**Finding a target minimum direct gap among crystals that contain silicon**

Which of 12 crystals that contain silicon has a minimum direct gap of 5.371 eV, within 0.200 eV? The minimum direct gap is calculated for one candidate at a time, with LDA in Quantum ESPRESSO 7.5. Before the present calculations, all structures were relaxed with PBEsol. For all candidates, the mean atomic mass is known in advance:

```
candidate          mean atomic mass (u)
SiCO4 (P6_3mc)                       17
BaHg2Si2Se7 (Pc)                     96
Sr2Si (Pnma)                         68
SiSn6O8 (P6_3mc)                     58
SiGeO4 (P6_3mc)                      27
Y2Pd2SiTe (R3m)                      91
SiSn (R3m)                           73
Si3N4 (Fd-3m)                        20
Si2GeSnO8 (Imm2)                     31
Si2GeN4 (Imma)                       26
Zr2SiGeO8 (Cmm2)                     34
SiO2 (P2_12_12_1)                    20
```

Earlier results for crystals that contain silicon show that those with a higher mean atomic mass mostly have a smaller minimum direct gap. This guides the choice of the next candidate.

Starting with Si2GeSnO8, the minimum direct gap is found to be 2.576 eV. The result falls short of the target. The next candidate therefore has a lower mean atomic mass: SiCO4 (17 u), which gives 5.526 eV. This crystal is therefore the one that was sought, and the search ends here.